Our question is simple to state: what share of Ge replaced by Si brings the lattice parameter a of Ge3N4 (I-43d) to 6.839 Å, to within 0.020 Å? Calculations with PET-OMat-S+D3(BJ) in UPET 0.3.1 will tell us. Runs are available at 0, 16.7, 50, 83.3 and 100 % and at no other settings.

The first run, at 50 %, gives 6.645 Å.

We are below the target, so we need a second point to see the trend. At 100 % we get 6.451 Å.

The last step went the wrong way, so we go to the other side, to 16.7 %. This gives 6.775 Å.

From a linear estimate through the last two runs we get about 0 %, so we run at the nearest available setting, 0 %. It gives 6.839 Å.

That is within the tolerance, and no further runs are needed.